## Search over share of Nb replaced by Zr for a prescribed distance to the site's neighbours in Nb2W2Mo (Cm)

The aim is to find the share of Nb replaced by Zr at which the distance to the site's neighbours of Nb2W2Mo (Cm) equals 2.8344 Å to within 0.0020 Å. Calculations were performed with r2SCAN in VASP. Calculations are available only at 0, 10, 16.67 and 25 %.

At 16.67 %, the first calculation yields 2.8394 Å. This is above the target. A single run does not show which direction to take, so a second run was made at 25 %, giving 2.8468 Å. A straight line through the last two runs reaches the target at about 11.0 %. The nearest available setting is 10 %, which gives 2.8344 Å. The deviation from the target of 2.8344 Å is within the tolerance, and the search ends after three runs.